Problem: at which uniaxial strain along z does the pressure of MoTe2 (P6_3/mmc) reach 1.03 GPa, within 0.06 GPa? We answer this with PBEsol calculations in the unnamed code. Calculations are available only at the following settings: -3, -2.4, -1.8 and −1.2 %.

The first run, at −1.2 %, gives 0.68 GPa. So far the result is too low. We know that stretching a crystal lowers the pressure in it. Following that, the next run uses −1.8 % and yields 1.07 GPa. Here the result meets the target within the tolerance, and the search is complete after two runs.